### Finding a crystal with the right mean nearest-neighbour distance among crystals that contain gallium

We want to find, among 16 crystals that contain gallium, a crystal with a mean nearest-neighbour distance of 2.5663 Å, allowing 0.0300 Å either way. The mean nearest-neighbour distance is calculated for one candidate after another with vdW-DF-cx in SIESTA.

The table below gives the mean atomic mass of each candidate, which we know beforehand.

```
candidate              mean atomic mass (u)
GaIn3Se3S (P3m1)                       85.4
GaInTe2 (I4/mcm)                      109.9
Ga3InAsP3 (Amm2)                       61.5
GaInAs2 (R3m)                          83.6
LaGaO3 (Imma)                          51.3
GaIn3O6 (R3)                           51.0
GaSb3Te4Se2 (Cm)                      110.3
Ga3In2Sb5 (I-4m2)                     104.8
GaIn3N4 (P3m1)                         58.8
Ga6In2Te3Se5 (P3m1)                    89.1
GaBO3 (R-3c)                           25.7
Ga2In2SbP3 (Amm2)                      73.0
LiGaGe (half-Heusler)                  49.8
GaAgTe2 (I4/mcm)                      108.2
Cr3GaO (Pm-3m)                         48.3
Hf3GaN2 (Immm)                        105.5
```

Among crystals that contain gallium, earlier results show that the mean nearest-neighbour distance is mostly larger when the mean atomic mass is higher. This guides our choice of candidate.

First up is GaAgTe2, for which we obtain 2.8319 Å. We are above the target, so we go to Ga6In2Te3Se5, whose mean atomic mass of 89.1 u is lower. This gives 2.5698 Å. We are now close enough to the target of 2.5663 Å, and this crystal is the one we wanted.